At what biaxial strain in the (001) plane does MgTe3 (P-42_1m) reach a mean nearest-neighbour distance of 2.8098 Å, to within 0.0020 Å? Calculations with PBEsol in the unnamed plane-wave code answer this. The set of possible runs is fixed: -3, -2, -1 and 0 %.

The search begins with a run at 0 %, giving 2.8547 Å. As stretching a crystal usually moves its atoms apart, and the result so far is too high, -2 % is tried next. It yields 2.8229 Å. Drawing a straight line through the last two results puts the target at roughly -2.8 %. We therefore run at -3 %, the closest setting available, and get 2.8095 Å. That is within the tolerance, and the search is complete.